# Finding the biaxial strain in the (0001) plane that gives SnGeSiC (R3m) the wanted mean nearest-neighbour distance

This entry searches for the biaxial strain in the (0001) plane at which the mean nearest-neighbour distance of SnGeSiC (R3m) is 2.0933 Å, allowing 0.0010 Å. PET-OMat-S calculations in UPET supply the values. Runs are possible only at the following settings: -3, -2, -1 and 0 %.

I start at 0 %, which gives 2.1102 Å. So far the result is too high. It is known that stretching a crystal usually moves its atoms apart. That points to −1 % as the next setting, and it gives 2.1019 Å. A linear estimate from the last two points puts the target near −2.0 %. I run at −2 %, the closest setting, and get 2.0932 Å. With this result inside the tolerance, the search is complete after three runs.

The runs described so far are listed below in the order in which they were done.

| strain (%) | mean nearest-neighbour distance (Å) |
|---|---|
| 0 | 2.1102 |
| −1 | 2.1019 |
| −2 | 2.0932 |